Finding the biaxial strain in the (100) plane at which GaCuSe2 (I-42d) attains a chosen mean nearest-neighbour distance

This section concerns the biaxial strain in the (100) plane needed for the mean nearest-neighbour distance of GaCuSe2 (I-42d) to reach 2.4295 Å, within a tolerance of 0.0007 Å. I ran HSE06 calculations in the unnamed plane-wave code at successive settings. Calculations can be carried out only at the following settings: -0.5, 0, +0.5 and +1 %.

I started the search at +0.5 %, which gave 2.4340 Å.
The value obtained so far was too high. Since stretching a crystal usually moves its atoms apart, I chose −0.5 % as the next setting, which gave 2.4274 Å.
A straight line through the last two runs reaches the target at about −0.18 %. The nearest available setting is 0 %, which gave 2.4307 Å.
For the adjacent settings −0.5 % and 0 %, the results enclose 2.4295 Å but remain outside the tolerance. I found the closest agreement for 0 %, with 2.4307 Å. Linear interpolation between −0.5 % and 0 % suggests that the target corresponds to about −0.18 %.

Below, each of the runs described above appears in the order in which I performed it.

```json
[
  {"strain (%)": 0.5, "mean nearest-neighbour distance (Å)": 2.4340},
  {"strain (%)": -0.5, "mean nearest-neighbour distance (Å)": 2.4274},
  {"strain (%)": 0, "mean nearest-neighbour distance (Å)": 2.4307}
]
```